**Searching crystals that contain indium for a given shear modulus**

We look among 9 crystals that contain indium for one whose shear modulus equals 36.7 GPa to within 2.0 GPa. Each candidate in turn receives an r2SCAN calculation in the unnamed plane-wave code. Earlier calculations give the formation energy of each candidate, as the following table lists.

```json
[
  {"candidate": "AlGaInP3", "structure": "Imm2", "formation energy (eV/atom)": -0.53},
  {"candidate": "LuGaIn2O6", "structure": "P-6m2", "formation energy (eV/atom)": -2.30},
  {"candidate": "GaIn5P6", "structure": "P31m", "formation energy (eV/atom)": -0.39},
  {"candidate": "In4SbAsP2", "structure": "Cm", "formation energy (eV/atom)": -0.31},
  {"candidate": "AlGa3In2N6", "structure": "P31m", "formation energy (eV/atom)": -0.59},
  {"candidate": "AlInO3", "structure": "R3c", "formation energy (eV/atom)": -2.52},
  {"candidate": "InCuO2", "structure": "P6_3/mmc", "formation energy (eV/atom)": -1.33},
  {"candidate": "LuGa2InO6", "structure": "P-3m1", "formation energy (eV/atom)": -2.47},
  {"candidate": "AlGaInP3", "structure": "Cm", "formation energy (eV/atom)": -0.52}
]
```

The choice of the next candidate follows a trend seen in earlier results for crystals that contain indium: a higher formation energy mostly comes with a lower shear modulus.

The first candidate is InCuO2, and its shear modulus comes out as 39.6 GPa. This result is too high, so we turn to a crystal with a higher formation energy: AlGa3In2N6, whose formation energy is -0.59 eV/atom. It gives 90.9 GPa. Contrary to the rule of thumb, AlGa3In2N6 takes us further from the target. The formation energy alone does not decide the outcome, and the search goes on. Since the result exceeds the target, the next candidate has a higher formation energy. We take In4SbAsP2 (-0.31 eV/atom) and find 28.6 GPa. The last two results, joined by a straight line, point to a formation energy of about -0.35 eV/atom. Of the candidates left, GaIn5P6 (-0.39 eV/atom) comes closest, and its calculation returns 36.8 GPa. The result meets the target of 36.7 GPa, so this crystal is the one sought.